# Adjusting strain along [110] under uniaxial stress to reach a chosen minimum direct gap for ZnGeP2 (I-42d)

Aim: find the strain along [110] under uniaxial stress at which ZnGeP2 (I-42d) has a minimum direct gap of 1.081 eV, within 0.010 eV. The runs use PBEsol in GPAW with local orbitals. The geometries used here come from an earlier relaxation with HSE06. For reference, the available settings are 0, +1, +2 and +3 %, and no others.

The first run, at 0 %, gives 1.333 eV. As the opening run used the end-most setting and the result was too high, the search can only go one way from here. +2 % gave 1.188 eV.

The last two runs, joined by a straight line, point to roughly +3.5 %. Running at +3 %, the nearest available, gives 1.084 eV. Inside the tolerance, so no further runs are needed. Three runs in all.